At which pressure does the lattice parameter a of CaHfAl2O6 (Imm2) come to 5.2079 Å, within 0.0060 Å? This question is answered here with PET-OMat-S calculations in UPET. Only the settings 0, 3, 6, 9 and 12 GPa were available for the runs.

A first run was made at 0 GPa and gave 5.2688 Å.
It is known that pressure usually shortens the lattice parameters. As the current value was too high, this pointed towards 6 GPa, and that run returned 5.2047 Å.
This value is sufficiently close to the target, and so no further runs were needed.
From interpolation between the runs, the setting that gives exactly 5.2079 Å is about 5.70 GPa.